We search 15 single layers for an electron affinity of 3.522 eV, within 0.100 eV. Each candidate needs its own calculation. These use PBEsol+D3 in GPAW. These calculations start from structures relaxed with PBE+D3(BJ).

We start from known values. The table shows the band gap of each candidate, taken from earlier calculations.

```
candidate  band gap (eV)
SnS2                1.53
SnPbI4              2.11
GeS2                1.39
Mg2SnBr6            2.83
SiS2                3.17
MgZnCl4             4.71
In2PBr              0.25
Sb2Te2Se            0.70
BaSnF4              4.15
Ga3SeS2             2.16
Mg2BrCl3            5.54
LiAuI4              0.77
InClO               2.63
Bi2TeSe2            1.09
CdCl2               4.01
```

For single layers, earlier results link two properties. A larger band gap mostly comes with a smaller electron affinity. We pick candidates with this in mind.

We start with Bi2TeSe2. The result is 4.833 eV.

The last result is too high. We therefore try SiS2, whose band gap of 3.17 eV is larger. This gives 3.312 eV.

By a straight line through the last two results, we need a band gap of about 2.88 eV. Mg2SnBr6 has 2.83 eV, the nearest value left. Its result is 3.505 eV.

This crystal meets the tolerance. The search ends after three runs.